The task is to find the pressure at which Sr2PtS2O2 (Imm2) has a lattice parameter a of 4.0791 Å. A deviation of 0.0070 Å is allowed. Each run is a calculation with PBE, done in VASP 6.6.1. Only the following settings can be computed: 0, 3, 6 and 9 GPa.

First, a run at 0 GPa. This gives 4.1272 Å. The value so far is too high. We know that pressure usually shortens the lattice parameters. So the next setting is 3 GPa, on the side this points to. It gives 4.0752 Å.

The result lies within the tolerance. We are done after two runs. For exactly 4.0791 Å, interpolation between the runs gives about 2.77 GPa.